A target density among crystals that contain oxygen

The goal is a crystal with a density of 6.380 g/cm³, within 0.200 g/cm³. The candidates are 17 crystals that contain oxygen. We compute them one after another with PBE in VASP 6.6.1. The mean atomic mass is already known for every candidate, as listed below.

| candidate | structure | mean atomic mass (u) |
|---|---|---|
| YNbSi2O8 | I-4m2 | 30.5 |
| YAlO3 | R-3 | 32.8 |
| InAgTeO | P3m1 | 91.6 |
| ScZn4InO7 | P6_3/mmc | 41.0 |
| TiGe3O8 | Immm | 32.8 |
| Zn4CuO5 | I-4m2 | 40.5 |
| TaVO4 | P-4m2 | 49.3 |
| Mg7CuO8 | P2/m | 22.6 |
| YGaO3 | P6_3/mmc | 41.3 |
| LuAlGaInO6 | Cm | 48.2 |
| Mg2ZnO3 | P-6m2 | 27.0 |
| BaSr3Mn4O12 | P-6m2 | 40.6 |
| Sc2RuBiO6 | R3 | 49.6 |
| AlGaBi2O6 | R3 | 61.1 |
| Al2Ga2SnO8 | C2/m | 33.9 |
| LaYGa2O6 | P-3m1 | 46.3 |
| TaNbP2O10 | P4mm | 35.4 |

The choice of candidates follows a trend in earlier results for crystals that contain oxygen. There, a higher mean atomic mass mostly comes with a higher density. The search begins with Mg2ZnO3. Its density is 3.897 g/cm³. The result is too low. We therefore pick a crystal with a higher mean atomic mass: AlGaBi2O6, at 61.1 u. It gives 8.433 g/cm³. A straight line through the last two results puts the target at a mean atomic mass of about 45.7 u. Among the remaining candidates, LaYGa2O6 comes nearest, at 46.3 u. It gives 5.661 g/cm³. A linear estimate from the last two results suggests a mean atomic mass near 50.1 u. The closest remaining candidate is Sc2RuBiO6, with 49.6 u. Its result is 6.421 g/cm³. This crystal is therefore the one sought, and the search ends.